The task is to find the thickness of a film with (100) faces at which HfO2 (P4_2/nmc) has an electron affinity of 2.05 eV, within 0.02 eV, using PBE calculations in Quantum ESPRESSO 7.5. Runs are possible at 3.6, 5.4, 7.2 and 9 Å, and at no other settings.

At 9 Å, the starting point, the result is 1.89 eV. A shortfall at the very edge of the range tells us where not to look. The search therefore continues on the one remaining side with 7.2 Å, which returns 2.05 eV. Close enough: the search is complete.